Among 9 crystals that contain arsenic, we look for one whose c-axis lattice thermal conductivity at 300 K is 14.0 W/(m K), allowing 0.7 W/(m K). Each candidate's c-axis lattice thermal conductivity at 300 K is calculated in turn using PET-OMat-S+D3(BJ) in UPET 0.3.1. From earlier calculations, the Debye temperature of each candidate is already known, and the values are listed below.

<table>
<tr><th>candidate</th><th>structure</th><th>elastic Debye temperature (K)</th></tr>
<tr><td>Ga5InAs6</td><td>P3m1</td><td>292.8</td></tr>
<tr><td>Al2AsP</td><td>P3m1</td><td>440.5</td></tr>
<tr><td>Ga4In3As7</td><td>R3m</td><td>263.3</td></tr>
<tr><td>Al4Sb2AsP</td><td>I-42m</td><td>341.6</td></tr>
<tr><td>Al2Ga4Sb3As3</td><td>P3m1</td><td>286.2</td></tr>
<tr><td>In7Sb3As4</td><td>R3m</td><td>197.1</td></tr>
<tr><td>Ga4In2Sb3As3</td><td>P3m1</td><td>247.7</td></tr>
<tr><td>Al7Sb3As4</td><td>R3m</td><td>323.6</td></tr>
<tr><td>Ga7Sb3As4</td><td>R3m</td><td>276.2</td></tr>
</table>

Earlier results for crystals that contain arsenic show that those with a higher Debye temperature mostly have a higher c-axis lattice thermal conductivity at 300 K, and we use this to guide the choice of the next candidate. For the first candidate, Al4Sb2AsP, the calculation gives 25.3 W/(m K). Since the result is above the target, we turn to a crystal with a lower Debye temperature, namely Ga4In3As7 (263.3 K). It gives 9.7 W/(m K). Drawing a straight line through the last two results, we expect the target near a Debye temperature of 284.9 K. The closest remaining candidate is Al2Ga4Sb3As3 (286.2 K), which yields 11.8 W/(m K). A linear estimate based on the last two results gives a Debye temperature of about 310.2 K, and Al7Sb3As4, with 323.6 K, is closest among the remaining candidates. Its result is 14.3 W/(m K). We have therefore found the crystal in question and can stop here.